Which of 15 crystals of four elements has a band gap of 3.818 eV, within 0.200 eV? I calculate the band gap with rSCAN in GPAW, one candidate at a time. Earlier calculations give the formation energy for each candidate, as listed here.

| candidate | structure | formation energy (eV/atom) |
|---|---|---|
| ScAlCu2O4 | P-3m1 | -2.3625 |
| AlGaCu2O4 | P-3m1 | -1.8846 |
| ZnAl2SiAs4 | I-42m | -0.4576 |
| GaBSbP | P3m1 | -0.0916 |
| NaAgBrCl | R3m | -1.2704 |
| Li6AsClO5 | F-43m | -2.0072 |
| Ca2ScTaO6 | Fm-3m | -3.3680 |
| NaAgIBr | R3m | -1.0791 |
| TiTaAlW | P4mm | -0.2506 |
| In6SbAs2P3 | P3m1 | -0.3215 |
| NaLiZn3Te4 | P-43m | -0.6452 |
| Cd2Cu2AsP | P-6m2 | 0.0290 |
| Li2CuHgSb2 | P3m1 | -0.3190 |
| LaScNb2O8 | I-4 | -3.3656 |
| Ba2MgWO6 | Fm-3m | -2.9929 |

For crystals of four elements, a higher formation energy has mostly gone with a smaller band gap in earlier results, and this guides my choice.

For In6SbAs2P3, the first candidate, I get a band gap of 0.000 eV. The result is below the target. I therefore choose LaScNb2O8, with a lower formation energy of -3.3656 eV/atom, and get 3.982 eV. With this result I have found the crystal I was looking for.